Sought: a crystal among 12 crystals that contain arsenic whose minimum direct gap is 2.097 eV, within 0.100 eV. The minimum direct gap is obtained with TASK in GPAW, for one candidate at a time. The crystal structures had been relaxed with PBE before these calculations. For all candidates, the mean atomic mass is known beforehand. The values are listed below.

| candidate | structure | mean atomic mass (u) |
|---|---|---|
| Al2GaAsP2 | P3m1 | 43.43 |
| GaAl3As4 | Pm | 56.29 |
| MgSiAs2 | Pna2_1 | 50.56 |
| BAs | zinc blende | 42.87 |
| AlGaSbAs | R3m | 73.35 |
| Al3Sb2As | P3m1 | 66.56 |
| CeAg2As2 | P-3m1 | 101.14 |
| CaIn2As2 | P6_3/mmc | 83.91 |
| GaAlAs2 | R3m | 61.64 |
| InAs | zinc blende | 94.87 |
| AlGaIn2As2P2 | Pm | 67.27 |
| AlAs | zinc blende | 50.95 |

Among crystals that contain arsenic, a higher mean atomic mass has mostly been found together with a smaller minimum direct gap in earlier results, and the selection was guided accordingly.

The first candidate is AlGaSbAs, and its minimum direct gap comes out as 1.584 eV.

With the result too low, GaAlAs2 is taken next, as its mean atomic mass of 61.64 u is lower. It gives 1.712 eV.

The last value lies below the target. Moving to a lower mean atomic mass, GaAl3As4 (56.29 u) is calculated, and 2.113 eV is obtained.

The target of 2.097 eV is matched within the tolerance by this crystal, and the search was closed after three runs.